A search among crystals that contain zinc for a chosen band gap

Which of 9 crystals that contain zinc has a band gap of 4.1 eV, within 0.1 eV? To find out, the band gap is calculated with PBE+D3 in GPAW 26.7.0 for one candidate at a time. The geometries entering these calculations come from an earlier relaxation with PBEsol. As a guide, the following table lists the known mean atomic mass of each candidate.

```
candidate           mean atomic mass (u)
ZnS (wurtzite)                      48.7
Zn2As2O7 (C2/m)                     35.7
ZnCd5As2P2 (Cmmm)                   83.9
Zn4Be2Te2Se3S (Cm)                  67.0
ZnSnN2 (R3m)                        53.0
CaZnC2O6 (R-3)                      22.5
ZnCdSe2 (P3m1)                      83.9
Zn3Al2Ge3N8 (Cmm2)                  36.3
ZnCu (CsCl type)                    64.5
```

We know from earlier results that, within crystals that contain zinc, a higher mean atomic mass usually comes with a smaller band gap, and we let this guide the choice. Our first calculation is for ZnCdSe2, and the result is 0.8 eV. The result lies below the target, and we therefore turn to a crystal with a lower mean atomic mass: Zn2As2O7, whose mean atomic mass is 35.7 u. It gives 2.0 eV. To raise the value, the next candidate is CaZnC2O6, with a lower mean atomic mass, namely 22.5 u. Its result is 4.1 eV. With this value inside the tolerance, the search is complete after three runs, and this crystal is the one sought.